# Setting the ionisation energy of MnBr2 (single layer) by biaxial strain in its plane

At which biaxial strain in its plane does the ionisation energy of MnBr2 (single layer) reach 6.025 eV, within 0.004 eV? Calculations with PBE in GPAW 26.7.0 answer this question. Calculations can only be run at 0, +0.5, +1 and +1.5 %.

Starting at 0 %, the calculation yields 5.966 eV.

Because the opening run already used the outermost setting and came out too low, the search could move in one direction only. The next run used +1 %, with the result 6.025 eV. Since the result falls within the tolerance of the target, the search ends.